Question: at which biaxial strain in the (001) plane does the density of Fe7Co6Ni (P2/m) reach 8.291 g/cm³, within 0.007 g/cm³? Calculations with PBE in the unnamed plane-wave code answer it. Runs are possible only at -1, -0.5, 0, +0.5 and +1 %.

Starting at 0 %, the calculation returns 8.261 g/cm³. Because stretching a crystal usually lowers its density, a value that is too low calls for a step toward -1 %. That run yields 8.327 g/cm³. A straight line through the last two results puts the target at roughly -0.45 %. At -0.5 %, the nearest setting available, the value is 8.296 g/cm³. The result is close enough to the target of 8.291 g/cm³. The search stops here.